A screen of crystals of space group P-3 by band gap

We look for a crystal with a band gap of 3.06 eV, allowing 0.20 eV, among 13 crystals of space group P-3. One candidate at a time is calculated with PBE in VASP 6.6.1.

The following table collects the volume per atom of the candidates from earlier calculations.

```
candidate     volume per atom (Å³)
TiTl2As2S6                  25.462
CaMg4PbS6O24                13.337
HfTl2As2S6                  26.696
K2SnAs2S6                   26.832
BaNa2MgP2O8                 12.528
Rb2SnF6                     18.233
Tl2SnAs2S6                  27.018
K2Sr2Si2O7                  17.826
BaNa2MgN2O8                 11.760
K2Si2Pb2O7                  17.203
LaYCl6                      25.929
SrLi2MgP2O8                 11.001
Ag2SnAs2S6                  24.488
```

To choose among the candidates, we use what earlier results for crystals of space group P-3 show: a larger volume per atom mostly comes with a smaller band gap.

For SrLi2MgP2O8, the first candidate, the calculated band gap is 5.71 eV.

Since the result lies above the target, we turn to a crystal with a larger volume per atom. This is K2Sr2Si2O7, at 17.826 Å³, and it gives 3.19 eV.

This crystal is the one that was looked for, so the search ends here.